The task is to set the shear strain between [010] and [001] so that the mean nearest-neighbour distance of HfTiCo3Si3Ge (Pm) is 2.364 Å, give or take 0.001 Å. We use PBEsol calculations in SIESTA 5.4.2. The runs are limited to 0, +2.25, +4.5 and +6.75 %.

We start at 0 %. The result is 2.370 Å.
The search started at one end of the range, and the result was too high. That leaves only the settings on one side. I chose +4.5 % for the next run. The result was 2.364 Å.
This is within the tolerance, and the search is finished.